For Ti2O3 (Pnma), the density should reach 5.083 g/cm³, within 0.006 g/cm³. The biaxial strain in the (001) plane needed is found with SevenNet-0 in SevenNet. The choice is limited to 0, +1, +2 and +3 %, since runs are possible only there.

A first run at 0 % yields 5.192 g/cm³.

So far the result is too high, and stretching a crystal usually lowers its density. The search therefore continues with +2 %, giving 5.113 g/cm³.

A straight line through the last two runs reaches the target at about +2.8 %. The nearest available setting, +3 %, gives 5.080 g/cm³.

That lies close enough to the target of 5.083 g/cm³, and the search stops here.

The following table gives every run in the sequence in which it was carried out.

| strain (%) | density (g/cm³) |
|---|---|
| 0 | 5.192 |
| 2 | 5.113 |
| 3 | 5.080 |